In this example we search 10 crystals that contain tungsten for a density of states near the Fermi level of 0.43 states/eV per atom, allowing 0.01 states/eV per atom, and we calculate the density of states near the Fermi level of one candidate at a time with vdW-DF-cx in SIESTA. All crystal structures had first been relaxed with PBE+D3(BJ), and the calculations were then carried out on those structures.

As a guide, the following table gives the known mean atomic mass of each candidate.

| candidate | mean atomic mass (u) |
|---|---|
| NbWS4 (Cm) | 67.5 |
| Ta2WS6 (Cm) | 82.0 |
| TaWS4 (Cm) | 82.2 |
| ReWSe4 (P-6m2) | 114.3 |
| NbWO4 (P-6m2) | 56.8 |
| NbWSe4 (P-6m2) | 98.8 |
| NbWTe2Se2 (P3m1) | 115.0 |
| TaWSe2S2 (P3m1) | 97.8 |
| CrWGe2Te6 (R3) | 114.7 |
| VWSe2S2 (P3m1) | 76.1 |

Among crystals that contain tungsten, a higher mean atomic mass has mostly gone together with a higher density of states near the Fermi level in earlier results. We use this trend to decide which candidate to try next.

The first candidate is Ta2WS6, and the calculation gives a density of states near the Fermi level of 0.54 states/eV per atom.

Since the result is too high, NbWO4 comes next. Its mean atomic mass of 56.8 u is lower. The calculation gives 0.42 states/eV per atom.

The result lies close enough to the target of 0.43 states/eV per atom, and this crystal is therefore the one sought.